We look for the pressure that gives AlRh (CsCl type) a Fermi velocity of 5.110 ×10⁵ m/s, within 0.010 ×10⁵ m/s, using PBEsol calculations in VASP. You may choose from 0, 1.5, 3 and 6 GPa, and no other settings are possible.

Starting at 6 GPa, the result is 5.290 ×10⁵ m/s. Since the starting setting was an extreme one and its result came out too high, the search can only move in one direction. Trying 3 GPa gives 5.168 ×10⁵ m/s.

Next, a linear estimate from the last two runs gives about 1.6 GPa, so the run is made at 1.5 GPa. It gives 5.106 ×10⁵ m/s. Since this is within the tolerance, no further runs are needed. In total the search took three runs.

For reference, here are the runs just described, listed in the order in which they were done.

| pressure (GPa) | mean Fermi velocity (×10⁵ m/s) |
|---|---|
| 6 | 5.290 |
| 3 | 5.168 |
| 1.5 | 5.106 |